Calculations with r2SCAN in VASP 6.6.1 are used to locate the biaxial strain in the (001) plane at which Hf3CN2 (C2/m) has a density of 13.716 g/cm³, within 0.030 g/cm³. Calculations are available only at -3, -2, -1 and 0 %.

A first calculation at 0 % yields 13.494 g/cm³. So far the value is too low. It is known that stretching a crystal usually lowers its density. The next run accordingly used -2 % and obtained 13.917 g/cm³. A straight line through the last two runs reaches the target at about -1.0 %. The nearest available setting is -1 %, which gives 13.705 g/cm³. This lies within the tolerance, and the search ends after three runs.